## Volume per atom of MnFe2Ni6Pd3 (Pmm2) as a function of biaxial strain in the (001) plane

Goal of this search: a volume per atom of 12.625 Å³ for MnFe2Ni6Pd3 (Pmm2), with a tolerance of 0.010 Å³. The setting varied is biaxial strain in the (001) plane. Calculations use PET-OMat-S in UPET 0.3.1. We may pick from 0, +0.8, +1.6 and +2.4 %. No other setting can be run.

Run one is at 0 %. It yields 12.397 Å³.

Here the result is too low. It is known that stretching a crystal usually gives it more volume. Following this, we try +0.8 %. It yields 12.476 Å³.

The linear estimate from the last two runs is +2.31 %. Nearest to that is +2.4 %, which gives 12.631 Å³.

This is within the tolerance. The search ends.